Among 14 crystals of three elements, which one has a maximum zone-centre phonon frequency without LO shift of 220.19 cm⁻¹, within 20.00 cm⁻¹? r2SCAN calculations in the unnamed plane-wave code are run for one candidate at a time. Volume per atom for each candidate, from earlier calculations:

```json
[
  {"candidate": "InCuAg2", "structure": "I4/mmm", "volume per atom (Å³)": 16.880},
  {"candidate": "CaPd5Se", "structure": "P4/mmm", "volume per atom (Å³)": 17.108},
  {"candidate": "Cd2SeS", "structure": "R3m", "volume per atom (Å³)": 27.082},
  {"candidate": "Ga5As4P", "structure": "Imm2", "volume per atom (Å³)": 22.218},
  {"candidate": "ZnAgPt2", "structure": "Pmmm", "volume per atom (Å³)": 15.225},
  {"candidate": "MgZnO2", "structure": "P-4m2", "volume per atom (Å³)": 11.800},
  {"candidate": "AlInAs2", "structure": "P-4m2", "volume per atom (Å³)": 25.490},
  {"candidate": "Cd2BiCl", "structure": "R3m", "volume per atom (Å³)": 34.934},
  {"candidate": "Be4S3O", "structure": "P-43m", "volume per atom (Å³)": 12.243},
  {"candidate": "Al5GaAs6", "structure": "P3m1", "volume per atom (Å³)": 22.863},
  {"candidate": "NiPtSi2", "structure": "Pmc2_1", "volume per atom (Å³)": 13.458},
  {"candidate": "AgPdSn2", "structure": "P-3m1", "volume per atom (Å³)": 21.545},
  {"candidate": "Ti3NbGe2", "structure": "I4mm", "volume per atom (Å³)": 16.252},
  {"candidate": "ScCuTe2", "structure": "I-42d", "volume per atom (Å³)": 30.384}
]
```

For crystals of three elements, earlier results indicate that the maximum zone-centre phonon frequency without LO shift is mostly lower where the volume per atom is larger. The search uses this to decide which candidate to try.

The first candidate is AlInAs2. Its maximum zone-centre phonon frequency without LO shift is 350.87 cm⁻¹.

Above the target. A larger volume per atom is needed, so Cd2BiCl comes next, with 34.934 Å³. Its result is 151.90 cm⁻¹.

Linear estimate: a volume per atom of about 31.693 Å³. Nearest remaining candidate: ScCuTe2, with 30.384 Å³. Result: 239.67 cm⁻¹.

This crystal meets the target. Done.